Which of 14 crystals with the cubic perovskite structure has a lattice parameter a of 4.046 Å, to within 0.080 Å? To answer this, the lattice parameter a is calculated for one candidate at a time, with MACE-MPA-0 in MACE 0.3.16.

As a guide, the table below shows the mean atomic mass of each candidate, known beforehand.

| candidate | mean atomic mass (u) |
|---|---|
| ScInO3 | 42 |
| AlBiO3 | 57 |
| CsTlCl3 | 89 |
| SrHfO3 | 63 |
| NdGaO3 | 52 |
| SrVO3 | 37 |
| CsTlBr3 | 115 |
| CsTlI3 | 144 |
| CsGeBr3 | 89 |
| CaRuO3 | 38 |
| KBiO3 | 59 |
| BaVO3 | 47 |
| SnSiO3 | 39 |
| SrGeS3 | 51 |

The choice is guided by earlier results for crystals with the cubic perovskite structure, in which those with a higher mean atomic mass mostly have a larger lattice parameter a as well.

We start with CaRuO3. Its lattice parameter a is 3.935 Å. That is too low, so the next candidate is a crystal with a higher mean atomic mass: SnSiO3, whose mean atomic mass is 39 u. It gives 3.732 Å. Contrary to the rule of thumb, SnSiO3 takes us further from the target. Clearly mean atomic mass is not the only factor, and we continue. As the result lies below the target, the next choice is SrGeS3, with a higher mean atomic mass of 51 u. It gives 4.815 Å. Assuming a straight line through the last two results gives an estimated mean atomic mass of 42 u. Of the candidates still open, ScInO3, with 42 u, is closest. It gives 4.094 Å. Since this agrees with 4.046 Å, the crystal sought has been found, after four runs.